## Screening films that contain sulfur for a specified band gap

The target is a band gap of 1.2 eV, within 0.1 eV, among 13 films that contain sulfur. Calculations with AM05 in SIESTA were done for one candidate at a time. The following table shows the mean nearest-neighbour distance of each candidate, which was obtained in earlier calculations.

| candidate | crystal structure | film | mean nearest-neighbour distance (Å) |
|---|---|---|---|
| Al2Ni7S6(10-11) | – | 12 Å, Al at the surface | 2.23 |
| Hg2TeS(11-20) | R3m | 6.6 Å | 2.59 |
| ZnCd2SeS2(11-20) | P3m1 | 8.3 Å | 2.42 |
| Na4SeS(101) | P4/mmm | 7.7 Å | 2.84 |
| ZnHgS2(11-20) | R3m | 4.0 Å | 2.33 |
| NaBiSeS(11-20) | R3m | 4.1 Å | 2.64 |
| Ga2Ni7S6(10-11) | – | 12 Å, Ga at the surface | 2.28 |
| Ti3Nb3S2O10(100) | – | 10 Å, S at the surface | 2.01 |
| Ni3S2(10-11) | – | 12 Å, Ni at the surface | 2.21 |
| Cd3TeSeS(010) | Cm | 8.7 Å | 2.58 |
| Zn3Cd2S5(11-20) | R3m | 7.8 Å | 2.34 |
| Cd3Hg3Te2S4(11-20) | – | 7 Å, S at the surface | 2.64 |
| KYS2(11-20) | R-3m | 6.1 Å | 2.76 |

The choice of candidates was guided by earlier results for films that contain sulfur, in which a larger mean nearest-neighbour distance is mostly accompanied by a larger band gap.

1. The calculation for Na4SeS(101), the first candidate, gives 2.5 eV.
2. Since the result is too high, I moved to Hg2TeS(11-20), whose mean nearest-neighbour distance is smaller at 2.59 Å, and this gives 1.2 eV.

As this falls within the tolerance, this crystal is the one sought, and no further crystals were examined.